# Search among point defects in crystals that contain arsenic for a crystal with a set change in volume per atom

It is to be found which of 15 point defects in crystals that contain arsenic reaches a change in volume per atom of −3.427 % to within 0.200 %. For this, PBEsol calculations in VASP are run on one candidate at a time. For each candidate, the distance to the site's neighbours has been determined in earlier calculations. These values are collected in the table below.

```
candidate    crystal structure                                            defect  mean distance to neighbours (Å)
GaCdPd10As2               Pmmm                                             5% Ag                           2.6054
Al2Ga2InAs5                R3m                        Mg-doped, cell of 30 atoms                           2.5639
Al4As3P                   Amm2                        Sn-doped, cell of 32 atoms                           2.6105
YCuAsP                  P4/nmm                                          12.5% Pb                           2.9395
Mg2AsCl                   P3m1  25% Se, −1.2% biaxial strain in the (0001) plane                           2.5046
Ga4In2AsP5                  Cm                        Hf-doped, cell of 24 atoms                           2.4956
Ta2Nb2AsP3                Pmm2                                          16.7% Si                           2.5522
Ga5InSb4As2               P3m1                        Si-doped, cell of 36 atoms                           2.4530
Al3In2As5                  R3m                                          11.1% Ge                           2.5433
CdSnAs2                  I-42d                        Ga-doped, cell of 32 atoms                           2.4694
In2AsP                    P3m1                                            25% Ge                           2.4835
CaFe2As2                I4/mmm                        Ge-doped, cell of 25 atoms                           2.3106
Ca4BiAs                   I4mm                         P-doped, cell of 30 atoms                           3.1699
Mg3SbAs                     Pm                        Sn-doped, cell of 30 atoms                           2.8874
InB2AsP2                 I-4m2                         C-doped, cell of 30 atoms                           1.6359
```

The selection is guided by a trend seen in earlier results for point defects in crystals that contain arsenic: where the distance to the site's neighbours is larger, the change in volume per atom is mostly larger as well. A first calculation was made for Mg-doped Al2Ga2InAs5, giving 0.901 %. The last result lies above the target, which points to a crystal with a smaller distance to the site's neighbours. Ge-doped CaFe2As2, at 2.3106 Å, produces 0.018 %. That is too high, so the next candidate should have a smaller distance to the site's neighbours: C-doped InB2AsP2, with a distance to the site's neighbours of 1.6359 Å. It gives −3.470 %. The target of −3.427 % is met by this crystal, so the search is ended here.